### Which of the crystals of four elements has the wanted minimum direct gap

Calculations with HSE06@PBE in GPAW, done one candidate at a time, were used to find which of 15 crystals of four elements has a minimum direct gap of 1.87 eV, within 0.10 eV. Before these calculations, all crystal structures were relaxed with r2SCAN. The mean atomic mass of each candidate is already known:

| candidate | structure | mean atomic mass (u) |
|---|---|---|
| MgCdMo2O8 | P2 | 38.1 |
| MgZn2CdTe4 | Cm | 97.2 |
| NaLuSeS | I4_1md | 77.2 |
| Ca8MgCdSe10 | P3m1 | 62.4 |
| LuYAl2O6 | P-3m1 | 41.4 |
| KAuH2S2 | Pm | 50.4 |
| BaSrZr2O6 | I-42m | 50.3 |
| NbAlPb2O6 | Amm2 | 63.0 |
| Zn2Pb2SeS3 | P3m1 | 90.0 |
| Ba2TaAlO6 | P4/mmm | 57.9 |
| Al4SbAsP2 | P-42m | 45.8 |
| BaHf2SnO6 | P4/mmm | 70.9 |
| Ca2LiReO6 | Fm-3m | 36.9 |
| Na2MgSiO4 | C222_1 | 20.3 |
| Zr2Pb4Sb2O13 | Imm2 | 69.7 |

Earlier results for crystals of four elements show that those with a higher mean atomic mass mostly have a smaller minimum direct gap. That guides the choice here.

Ca2LiReO6 first: 3.40 eV. That is above target. Next is Ca8MgCdSe10, with a higher mean atomic mass of 62.4 u. Result: 1.99 eV. A linear estimate through the last two runs gives about 64.6 u in mean atomic mass. The closest candidate not yet run is NbAlPb2O6, at 63.0 u. It gives 2.97 eV. NbAlPb2O6 breaks the expected trend, which shows that mean atomic mass does not account for everything. Since the value is too high, a higher mean atomic mass is needed. NaLuSeS, with 77.2 u, gives 2.91 eV. The result is too high. Zn2Pb2SeS3, whose mean atomic mass is 90.0 u and so higher, gives 1.91 eV. This crystal meets the target within the tolerance. Total: five runs.